**Finding the right cohesive energy among crystals that contain sulfur**

Which of 15 crystals that contain sulfur has a cohesive energy of 2.21 eV/atom, to within 0.05 eV/atom? To find out, the cohesive energy is calculated for one candidate at a time with Hartree-Fock in VASP 6.6.1. Each structure had first been relaxed with HSE06, a separate method from that used for the calculations themselves.

The mean atomic mass of each candidate is already known, and is listed below.

| candidate | structure | mean atomic mass (u) |
|---|---|---|
| AgBS2 | I-42d | 45.70 |
| MgS | zinc blende | 28.18 |
| AgCSN | R3m | 41.49 |
| AgGaS2 | P3m1 | 60.43 |
| MgCdS2 | P3m1 | 50.21 |
| LiBS2 | I-42d | 20.47 |
| MgS | wurtzite | 28.18 |
| CdS | rock salt | 72.23 |
| LiAgB2S4 | I-4 | 33.08 |
| MgGeS3 | R-3 | 38.62 |
| GaCuS2 | R-3m | 49.35 |
| MgCdS2 | P-4m2 | 50.21 |
| PbS | rock salt | 119.63 |
| MgZnS2 | P3m1 | 38.45 |
| CdS | zinc blende | 72.23 |

Previous results for crystals that contain sulfur suggest a useful rule: where the mean atomic mass is higher, the cohesive energy is mostly lower. The search makes use of this. The first candidate is MgS (zinc blende), with a cohesive energy of 2.90 eV/atom. To bring the value down, the next choice has a higher mean atomic mass: AgGaS2, at 60.43 u, giving 1.78 eV/atom. Joining the last two results with a straight line gives a mean atomic mass of about 48.05 u for the target, and among the remaining crystals GaCuS2 (49.35 u) lies nearest. Its result is 1.96 eV/atom. From the last two results, the linear estimate is a mean atomic mass of about 33.96 u. LiAgB2S4 comes nearest among those not yet tried, with 33.08 u, and gives 2.61 eV/atom. A linear estimate from the two latest results places the target at about 43.09 u in mean atomic mass. AgCSN, at 41.49 u, is the closest remaining candidate, giving 2.46 eV/atom. The last result is too high. Going to a higher mean atomic mass means AgBS2, with 45.70 u, and its result is 2.35 eV/atom. Here the search runs out of candidates. The guiding rule and the figures gathered over six runs suggest that the crystal in question ought to have a mean atomic mass between 45.70 u and 49.35 u. None of the untried crystals falls within those bounds, however. The best result remains that of AgBS2, at 2.35 eV/atom.